### Strain along [001] under uniaxial stress and the volume per atom of Ga2AsP (Cm)

This section asks one question. What strain along [001] under uniaxial stress gives Ga2AsP (Cm) a volume per atom of 22.608 Å³, within 0.030 Å³? Runs with PET-OMat-S in UPET 0.3.1 settle it. We can compute results at -2, -1, 0, +1 and +2 %, and at no other setting.

At 0 %, the first run yields 22.279 Å³. The current result is too low. Because stretching a crystal usually gives it more volume, the search turned to +1 %, which gave 22.437 Å³. A straight line through the last two runs reaches the target at about +2.1 %. The nearest available setting is +2 %. It gives 22.599 Å³. The value falls within the tolerance. The search took three runs in all.